The task was to find the biaxial strain in the (001) plane at which the mean nearest-neighbour distance of SiGe5N8 (I-4) reached 1.8087 Å, within 0.0007 Å. This was answered with calculations using PET-OMAD-S in UPET. Calculations were possible only at -1, 0, +1 and +2 %, so the search was restricted to these settings.

The search began with a run at +2 % and a result of 1.8137 Å. Because stretching a crystal usually moves its atoms apart, a value that was too high pointed towards +1 %. The run at +1 % gave 1.8103 Å.

The result improved but still missed the target, so the search moved further, to 0 %, giving 1.8068 Å. We found no available setting that gave 1.8087 Å within the tolerance. The target fell between the results of the adjacent settings 0 % and +1 %, with +1 % the closer at 1.8103 Å. A linear estimate put the crossing near +0.5 %.